## Finding the thickness of a hydrogen-capped film with (11-20) faces that gives SiC (wurtzite) a chosen minimum direct gap

At which thickness of a hydrogen-capped film with (11-20) faces does the minimum direct gap of SiC (wurtzite) come to 2.83 eV, within 0.03 eV? Calculations with PBE in VASP give the answer. The atomic positions and cell shapes were taken from a prior relaxation with PBEsol. Keep in mind that runs exist for 6.2, 7.7, 9.2 and 10.8 Å only.

At 10.8 Å, the first run gives 2.78 eV. The first run was made at an extreme setting, and the result was below the target. Only one side of the range is left to try. With 9.2 Å the value is 2.85 eV. The result lies within the tolerance, and no further runs are needed.